Finding a crystal with a target volume per atom among crystals of space group P4/mmm

The aim is to find which of 10 crystals of space group P4/mmm has a volume per atom of 14.369 Å³ within 0.400 Å³. Calculations with vdW-DF-C09 in SIESTA treat the candidates one after the other. The following table gives the known mean atomic mass of each candidate.

```
candidate   mean atomic mass (u)
Ba2ZrNbO6                   55.5
PtRu                       148.1
BaPd2Bi2                   153.6
SrTiSnPbO6                  55.7
Ca2SO                       32.1
Sc3TiAl2O9                  25.4
Ba2HfTiO6                   59.7
Sr2HfTiO6                   49.8
ZnCuO2                      40.2
V2CN                        32.0
```

Earlier results for crystals of space group P4/mmm show that those with a higher mean atomic mass mostly have a larger volume per atom, and this guides the choice of candidates. The first candidate is V2CN, whose volume per atom comes out at 8.707 Å³. The value falls short of the target. We therefore choose Ba2HfTiO6, whose mean atomic mass is higher at 59.7 u, and obtain 13.540 Å³. The result lies below the target, which points to PtRu with its higher mean atomic mass of 148.1 u. It yields 14.237 Å³. With this result inside the tolerance, the search identifies this crystal and concludes after three runs.